## Strain normal to the plane of Cr2CuS4 (I4_1/amd) as a function of biaxial strain in the (001) plane, and where it meets the target

The task was to find, by calculation with SevenNet-0 in SevenNet, the biaxial strain in the (001) plane at which Cr2CuS4 (I4_1/amd) has a strain normal to the plane of −2.12 % within 0.20 %. Keep in mind that we can run it at -2, -1, +1 and +2 %, and at no other setting.

The first run, at −2 %, gave 2.22 %.

The value so far is too high. Since a crystal that is stretched in a plane usually gets thinner across it, the next setting belongs on the side that corrects this, so I tried −1 %, which gives 1.12 %.

Drawing a straight line through the last two results puts the target at roughly +1.9 %. The closest setting I could use was +2 %, and it gave −2.24 %.

That meets the target within the tolerance, so there was no need to go further. In all, the search used three runs.